Problem: at which biaxial strain in the (100) plane does the mean nearest-neighbour distance of CdPd2Pt (C2/m) reach 2.7536 Å, within 0.0006 Å? We answer this with calculations using PBEsol in VASP. The calculations are limited to the settings 0, +0.75, +1.5 and +2.25 %.

A first calculation at +1.5 % yields 2.7581 Å.

The result is above the target. To learn which way the value moves, we run at +2.25 %. This gives 2.7540 Å.

This is within the tolerance. The search ends here.